This page records a search among 11 crystals with the zinc-blende structure for a density of 2.386 g/cm³ (tolerance 0.200 g/cm³). Calculations were done one by one with r2SCAN+D3(BJ) in VASP.

The table below lists the mean atomic mass of each candidate, which was already known.

```
candidate,mean atomic mass (u)
InSb,118.3
HgI,163.7
SnC,65.4
ZnTe,96.5
CsBr,106.4
AlP,29.0
AlSb,74.4
HgTe,164.1
CdTe,120.0
YCl,62.2
GaAs,72.3
```

I chose the next candidate using a trend from earlier results for crystals with the zinc-blende structure: where the mean atomic mass is higher, the density is mostly higher as well.

First candidate: HgI, with 5.907 g/cm³. That is too high, so next is a crystal with a lower mean atomic mass: AlSb, with 74.4 u. It gives 4.239 g/cm³. Above the target, so I went to a lower mean atomic mass. AlP (29.0 u) gives 2.378 g/cm³. That is close enough to 2.386 g/cm³, so the search ends with this crystal.